We determine the pressure at which Ge3Sn5O8 (Cm) has a minimum direct gap of 1.601 eV. The tolerance is 0.008 eV. Calculations use rev-vdW-DF2 as implemented in Quantum ESPRESSO 7.5. Calculations are available only at 0, 0.5, 1 and 1.5 GPa.

We begin with 0 GPa, which gives 1.648 eV.

The first run used a setting at one end of the range and gave a value that is too high. Only settings on one side remain. The next run therefore uses 0.5 GPa, which gives 1.617 eV.

The change moved toward the target but fell short. The next run goes further, to 1 GPa. This yields 1.575 eV.

No available setting meets the target. The neighbouring settings 0.5 GPa and 1 GPa bracket 1.601 eV, but both miss the tolerance. 0.5 GPa comes closest and gives 1.617 eV. A straight line between the two results crosses the target near 0.69 GPa.